## Strain along [010] under uniaxial stress as a means of setting the density of WMoO4 (Cmmm)

The following runs, performed with PBE in the unnamed code, seek the strain along [010] under uniaxial stress that brings the density of WMoO4 (Cmmm) to 8.584 g/cm³, with a tolerance of 0.009 g/cm³. Calculations are available only at the following settings: -1.5, -0.75, 0, +0.75 and +1.5 %.

The search begins at 0 %, where the result is 8.503 g/cm³.
So far the result is too low. It is known that stretching a crystal usually lowers its density. The search therefore moves to -0.75 %, which yields 8.546 g/cm³.
A linear estimate based on the last two results places the target near -1.41 %. The closest setting that can be used is -1.5 %, and it yields 8.586 g/cm³.
The deviation from the target is within the tolerance, and the search stops here.